Data on crystals that contain sodium: selection by density

Sought: a crystal among 11 crystals that contain sodium whose density is 1.942 g/cm³, within 0.200 g/cm³. The density is obtained with r2SCAN in GPAW 26.7.0, for one candidate at a time.

For all candidates, the mean atomic mass is known beforehand. The values are listed below.

| candidate | mean atomic mass (u) |
|---|---|
| NaScO2 (R-3m) | 25.0 |
| NaTl2RhF6 (Fm-3m) | 64.9 |
| NaCuSe (P4/nmm) | 55.2 |
| NaGaSe2 (I4/mcm) | 62.7 |
| NaTiCuN2 (P-4m2) | 32.5 |
| NaBr (Cmcm) | 51.4 |
| Na2Te (antifluorite) | 57.9 |
| NaAgPtH4 (I-4m2) | 47.1 |
| NaBS2 (Pmc2_1) | 24.5 |
| NaCu4Se4 (P-3m1) | 65.9 |
| Rb2NaCoF6 (Fm-3m) | 36.7 |

In the earlier results for crystals that contain sodium, the density was mostly higher for crystals whose mean atomic mass is higher. This trend guided the order in which candidates were examined.

The calculation for the first candidate, NaScO2, yields 3.551 g/cm³. Since the value is too high, a candidate with a lower mean atomic mass is chosen. NaBS2 (24.5 u) gives 1.887 g/cm³. The target 1.942 g/cm³ is thereby met, so this crystal was taken as the one looked for.